The question is which of 9 films that contain antimony has a minimum direct gap of 0.646 eV, within 0.050 eV. The minimum direct gap is calculated for one candidate at a time with WC in SIESTA.

The following table lists the candidates together with their mean nearest-neighbour distance, taken from earlier calculations.

| candidate | crystal structure | film | mean nearest-neighbour distance (Å) |
|---|---|---|---|
| SrCuSb(11-20) | P6_3/mmc | 6.7 Å | 2.7587 |
| CdSb(001) | Pbca | 17.1 Å | 2.7954 |
| MgGeSb2(11-20) | P3m1 | 4.4 Å | 2.6256 |
| LuScBiSb(11-20) | R3m | 4.3 Å | 2.8490 |
| In2SbAs(11-20) | R3m | 6.7 Å | 2.7037 |
| NaZnSb(100) | P4/nmm | 8.8 Å | 2.8172 |
| Sn2SbCl(11-20) | R-3m | 4.5 Å | 2.8122 |
| AlInSbN(11-20) | P3m1 | 3.9 Å | 2.0835 |
| AlInSbN3(100) | – | 10 Å, Sb at the surface | 1.9840 |

The selection relies on a trend found earlier for films that contain antimony: a larger mean nearest-neighbour distance mostly accompanies a smaller minimum direct gap.

The search begins with NaZnSb(100). Its minimum direct gap is 0.344 eV. This is too low, so a crystal with a smaller mean nearest-neighbour distance is taken next: MgGeSb2(11-20), with a mean nearest-neighbour distance of 2.6256 Å. It gives 0.933 eV. A linear estimate from the last two results puts the target near a mean nearest-neighbour distance of 2.7190 Å. The closest remaining candidate is In2SbAs(11-20), with 2.7037 Å, which yields 0.578 eV. The search ends without a match. Judging by the results so far and by the rule that guided the search, the wanted crystal should have a mean nearest-neighbour distance between 2.6256 Å and 2.7037 Å, yet none of the untried candidates falls in that interval. The closest result was that of In2SbAs(11-20), at 0.578 eV.